## Searching crystals of three elements for a crystal with a chosen minimum direct gap

This search aims to find which of 15 crystals of three elements reaches a minimum direct gap of 2.261 eV, to within 0.200 eV. The calculations use r2SCAN+rVV10 in the unnamed code, one crystal after another. The table below gathers the volume per atom of each candidate, taken from earlier calculations.

| candidate | volume per atom (Å³) |
|---|---|
| MgHfO3 (R3c) | 11.269 |
| AsPO4 (Pnma) | 12.393 |
| LiAlS2 (I-42d) | 19.569 |
| Sc2Te2Se (R-3m) | 27.455 |
| ZnGeO2 (P4mm) | 14.348 |
| ZrHfSe4 (C2/m) | 25.422 |
| Cs2Ge2O3 (R-3m) | 22.942 |
| ZnPbS2 (P3m1) | 25.686 |
| Zn5CdS6 (P3m1) | 20.231 |
| As4Te3S3 (R3m) | 24.091 |
| TiSi3O8 (P3m1) | 18.516 |
| ZrPdS4 (P2/m) | 20.569 |
| LaY4N5 (R-3m) | 15.294 |
| TiSnS4 (P-3m1) | 21.281 |
| CrMoO6 (Pm) | 14.168 |

Earlier results for crystals of three elements offer a useful guide: among them, a larger volume per atom mostly goes with a smaller minimum direct gap. That pattern shapes the choice of which candidate to try. The first candidate is LiAlS2, and its minimum direct gap comes out at 3.930 eV. The value lies above the target. A larger volume per atom is needed, and As4Te3S3, with 24.091 Å³, gives 0.354 eV. On a linear estimate from the last two results, the target lies at a volume per atom near 21.680 Å³. TiSnS4, with 21.281 Å³, is the closest of the remaining crystals and gives 0.810 eV. The result falls short, which calls for a crystal with a smaller volume per atom. The choice falls on Zn5CdS6, at 20.231 Å³, and the calculation gives 2.156 eV. With that, the target of 2.261 eV is met within the tolerance, and the search has found its crystal after four runs.